The question was at which biaxial strain in the (0001) plane the volume per atom of RbKAl2Ge2O8 (P3) comes to 16.062 Å³, within 0.040 Å³. We answered it with r2SCAN calculations in VASP. The accessible settings are restricted to 0, +1, +2 and +3 %.

We started at 0 % and obtained 15.820 Å³. So far the result is too low. It is known that stretching a crystal usually gives it more volume. The search therefore moves to +1 %. There the value is 16.078 Å³.

This lies within the tolerance of the target value. No further runs are needed. An interpolation between the runs places the exact value of 16.062 Å³ at about +0.94 %.